Matching a target lattice parameter b in ScTaNb2Re2 (Imm2) by varying the share of Nb replaced by Zr

The target is a lattice parameter b of 5.46 Å for ScTaNb2Re2 (Imm2), to within 0.01 Å. Runs with PET-MAD-S 1.6 in UPET 0.3.1 at different values of the share of Nb replaced by Zr are used to locate it. The available settings for this search are 0, 8.33, 12.5 and 25 %, so the answer has to be taken from these alone.

The initial setting is 8.33 %, and it gives 5.49 Å. That result is too high. To see which direction lowers it, a second run is made at 0 %, giving 5.46 Å. The search is therefore complete after two runs.